Among 12 crystals of space group P4/mmm, one is sought whose elastic constant C33 lies within 10 GPa of 501 GPa. Each candidate is calculated in turn with MACE-MPA-0 in MACE 0.3.16.

Values of volume per atom from earlier calculations are given for all candidates in the table below.

| candidate | volume per atom (Å³) |
|---|---|
| TiCdPd2 | 17.032 |
| WSeO6 | 13.612 |
| NaLaZr2O6 | 14.365 |
| BaAl2SnO6 | 11.343 |
| InNi2Ag | 14.779 |
| LaTi2CuO6 | 11.910 |
| TaCrC2 | 10.010 |
| Mn2NiAg | 14.575 |
| TiNbO4 | 10.201 |
| Fe2CoNi8Pd | 11.528 |
| ZrTiCN | 11.338 |
| Ta3Ru2W | 16.408 |

Earlier work on crystals of space group P4/mmm shows that a larger volume per atom is mostly found together with a lower elastic constant C33, and this is used to direct the search. First to be calculated is TiCdPd2, with 122 GPa. Too low. Moving to a smaller volume per atom, the search takes ZrTiCN, whose volume per atom is 11.338 Å³, and obtains 479 GPa. This is too low, so a crystal with a smaller volume per atom is taken next: TiNbO4, with 10.201 Å³. It gives 503 GPa. This crystal meets the target of 501 GPa, which concludes the search after three runs.